**Mean nearest-neighbour distance among crystals that contain germanium**

Which of 10 crystals that contain germanium has a mean nearest-neighbour distance of 2.40 Å, within a tolerance of 0.02 Å? To answer this, the mean nearest-neighbour distance is computed for each candidate in turn with PBEsol in VASP 6.6.1. The following table lists the candidates together with their mean atomic mass, which is already known.

| candidate | mean atomic mass (u) |
|---|---|
| TiHg4GeSe8 (C2) | 111 |
| SiGe2SnO8 (C2) | 35 |
| Ge2SnPb5C2 (R3m) | 132 |
| CoMoGe (P-62m) | 76 |
| MoSiGe (Fdd2) | 66 |
| Si6Ge (R3m) | 34 |
| Ge6SeS5 (P-3m1) | 56 |
| SiGeSn3C3 (P3m1) | 62 |
| MgCdGe2O4 (R3m) | 43 |
| CeFeCoGe2 (I-4m2) | 80 |

For crystals that contain germanium, the mean atomic mass and the mean nearest-neighbour distance have been found to rise together in most cases, which informs the selection of the next candidate.

The search begins with SiGeSn3C3, for which the calculation gives 2.03 Å. Since the value falls short of the target, the search turns to a crystal with a higher mean atomic mass, namely TiHg4GeSe8 (111 u). The result is 2.47 Å. This result is too high, so a crystal with a lower mean atomic mass is taken next: CeFeCoGe2, whose mean atomic mass is 80 u. It gives 2.47 Å. The value lies above the target. The next candidate is therefore CoMoGe, with a lower mean atomic mass of 76 u, and its calculation yields 2.41 Å. The value lies within the tolerance of the target, and the crystal sought has been identified after four runs.